Our question: at what pressure does the mean nearest-neighbour distance of HfTiPb2O6 (P4/mmm) reach 2.146 Å, within 0.002 Å? We answer it with MACE-MPA-0 calculations in MACE. The available settings are 0, 2.5, 5 and 10 GPa. No values in between can be computed here.

Run one, at 10 GPa, gives 2.129 Å. We are too low at the moment. Recall that pressure usually brings the atoms closer together. This points us to 5 GPa, which gives 2.146 Å. The result lies within the tolerance. The search is over after two runs.